**Target surface energy in films with (010) faces that contain cobalt: candidate search**

Which of 10 films with (010) faces that contain cobalt has a surface energy of 2.3 J/m², within 0.1 J/m²? The surface energy is calculated with PBE in Quantum ESPRESSO for one candidate at a time. The mean nearest-neighbour distance of each candidate is known from earlier calculations:

```
candidate        crystal structure    film  mean nearest-neighbour distance (Å)
ZrHfCo4Si4(010)               C2/m   7.5 Å                                2.339
CoSbS(010)                  Pmn2_1   9.7 Å                                2.304
CoCuSiGe(010)               Pmn2_1   5.6 Å                                2.349
CoAuSe4(010)                P2_1/c   9.0 Å                                2.423
FeCo(010)                   P2_1/m  10.0 Å                                2.403
CoTe2(010)                    Pnnm   9.4 Å                                2.524
CoNiPt(010)                   Imm2   3.6 Å                                2.457
MnFeCo2(010)                  Immm   4.1 Å                                2.389
FeCoB2(010)                 Pmc2_1  11.8 Å                                1.928
CoWP(010)                     Pnma   3.8 Å                                2.296
```

Among films with (010) faces that contain cobalt, a larger mean nearest-neighbour distance mostly goes with a lower surface energy, according to earlier results. The search uses this. Candidate 1, FeCoB2(010): surface energy 3.0 J/m². Too high. Next is CoWP(010), with the larger mean nearest-neighbour distance of 2.296 Å, giving 2.3 J/m². This crystal is the one sought. Search complete.